We set out to find which biaxial strain in the (0001) plane gives Fe3Cu3Se5S (P3m1) a maximum atomic spin moment of 3.05 μB, within 0.01 μB, by calculating with rev-vdW-DF2 in VASP. Any answer has to come from a short list, since runs are available at 0, +1, +2 and +3 % and nowhere in between.

We begin at 0 %, which yields 3.00 μB. The search began at an extreme setting, and the result came out too low. That leaves settings on one side only. Trying +1 % next gives 3.05 μB. That is within the tolerance, so the search stops here.